Which of 12 crystals that contain rubidium has a band gap of 4.16 eV, within 0.20 eV? The band gap is calculated with LDA in Quantum ESPRESSO 7.5, one candidate at a time. The structures had been relaxed with PBE before these calculations. The mean atomic mass of each candidate, known beforehand, is listed here.

```
candidate     structure  mean atomic mass (u)
Rb6ScAlO6            Cm                  48.6
Rb6AlGaO6            Cm                  50.4
RbNa3F4           Pm-3m                  28.8
CsRbSnBr2Cl4      I-4m2                  71.0
Rb6AlInO6            Cm                  53.6
RbNa3F4            Imma                  28.8
RbAlSiO4           P6_3                  29.2
Rb5ICl4          P4/mmm                  69.6
RbScCuN2          P-4m2                  44.4
RbBrO3              R3m                  42.7
Rb2WCl6           Fm-3m                  63.1
Rb2PdCl6          Fm-3m                  54.5
```

Earlier results show a trend for crystals that contain rubidium. Those whose mean atomic mass is higher mostly have a smaller band gap, and this guides the selection.

We start with Rb6AlGaO6: 2.22 eV.

To bring the value up, RbAlSiO4 is chosen for its lower mean atomic mass of 29.2 u. It yields 4.28 eV.

The search therefore ends: this is the crystal sought.